**The strain along [001] under uniaxial stress at which SrS (rock salt) reaches a given mean nearest-neighbour distance**

Search for the strain along [001] under uniaxial stress that brings the mean nearest-neighbour distance of SrS (rock salt) to 3.0298 Å, within 0.0006 Å. The values are calculated with LAK in VASP 6.6.1. Only the following settings are available: 0, +1, +2 and +3 %.

First run: 0 %, giving 3.0382 Å. The first run used a setting at one end of the range. Its result was too high. Only settings on one side remain. The next run uses +1 % and gives 3.0338 Å. A straight line through the last two runs reaches the target at about +1.9 %. The nearest available setting is +2 %. It gives 3.0299 Å. This lies within the tolerance. The search ends.